The mean nearest-neighbour distance of TaNbAsP (Cm) is to be brought to 2.530 Å, within 0.001 Å. The required shear strain between [100] and [010] is found by runs with PBEsol, done in VASP. The runs are limited to 0, +1.5, +3 and +4.5 %.

First, 0 % is tried. It gives 2.544 Å. Too high a value was returned by the first run. That run had been made at an extreme setting. For this reason the remaining candidates all lie on one side, and +3 % is taken next. The result is 2.530 Å. The target of 2.530 Å is therefore reached within the tolerance. The search stops here.